We search 9 crystals of space group P4/mmm that contain gold for a linear thermal expansion coefficient at 300 K of 19.88 ×10⁻⁶/K, within 0.40 ×10⁻⁶/K. Candidates are calculated one by one with PBEsol in VASP 6.6.1. The bulk modulus of every candidate is known from earlier calculations. The table lists them.

```
candidate	bulk modulus (GPa)
Mg2AgAu	84
TaAu	219
CuAu	171
AgAu	147
AuPt	228
Mg2AuRh	116
SrAuO2	112
AuPd	190
ZnNiAu2	172
```

Earlier results on crystals of space group P4/mmm that contain gold show bulk modulus and linear thermal expansion coefficient at 300 K moving in opposite directions in most cases. So a higher bulk modulus points to a smaller linear thermal expansion coefficient at 300 K.

1. AuPd is tried first. Its linear thermal expansion coefficient at 300 K is 11.29 ×10⁻⁶/K.
2. The result falls short of the target, so a lower bulk modulus is needed. Mg2AgAu has 84 GPa and gives 19.67 ×10⁻⁶/K.

This is the crystal we looked for.